This section seeks, among 14 films with (0001) faces, one whose surface energy is 2.8 J/m² within 0.1 J/m². Each candidate is calculated in turn with MEAM in LAMMPS.

From earlier calculations, the mean nearest-neighbour distance is available for every candidate. These values appear in the table that follows.

| candidate | crystal structure | film | mean nearest-neighbour distance (Å) |
|---|---|---|---|
| CoCu2(0001) | P-3m1 | 19.0 Å | 2.5245 |
| CoNi2(0001) | CdI2 type | 12.0 Å | 2.4631 |
| Cu(0001) | hcp | 16.5 Å | 2.5323 |
| FeCo2(0001) | CdI2 type | 12.3 Å | 2.4970 |
| Fe4Co(0001) | R-3m | 8.2 Å | 2.3867 |
| LiMg2(0001) | P6_3/mmc | 15.1 Å | 3.0137 |
| MnFe2(0001) | CdI2 type | 9.7 Å | 2.4215 |
| Pb(0001) | hcp | 14.9 Å | 3.4332 |
| Li(0001) | hcp | 20.0 Å | 3.0635 |
| Al(0001) | hcp | 11.7 Å | 2.8326 |
| CoNi3(0001) | P6_3/mmc | 8.0 Å | 2.4581 |
| Ni(0001) | hcp | 8.2 Å | 2.4865 |
| Pd(0001) | P6_3/mmc | 4.5 Å | 2.7239 |
| Ti(0001) | P6/mmm | 13.2 Å | 2.7408 |

As earlier results for films with (0001) faces show, those with a larger mean nearest-neighbour distance tend to have a lower surface energy, which serves as a guide in choosing candidates.

1. With Ni(0001) as the first candidate, the result is 1.6 J/m².
2. Since the value is too low, a crystal with a smaller mean nearest-neighbour distance is chosen next. This is Fe4Co(0001), with 2.3867 Å, and it gives 2.7 J/m².

The tolerance is satisfied, which identifies this crystal as the one the search was looking for.